The target is a lattice parameter a of 8.231 Å (within 0.008 Å) for TiGeO4 (F-43m). Calculations with BLYP in SIESTA 5.4.2 locate the required pressure. The accessible settings are limited to 0, 1.5, 3, 4.5 and 6 GPa.

A first calculation at 0 GPa returns 8.298 Å. Because pressure usually shortens the lattice parameters, a result that is too high points to 1.5 GPa as the next setting. This run gives 8.255 Å. The linear estimate from the last two runs is about 2.3 GPa. At 3 GPa, nearest to it, the result is 8.213 Å. Between the adjacent settings 1.5 GPa and 3 GPa, the results enclose the target of 8.231 Å. Neither lies within the tolerance, however. The best available setting is 3 GPa, giving 8.213 Å. A linear estimate puts the target at roughly 2.4 GPa.

In order of execution, the calculations discussed above are as follows.

| pressure (GPa) | a (Å) |
|---|---|
| 0 | 8.298 |
| 1.5 | 8.255 |
| 3 | 8.213 |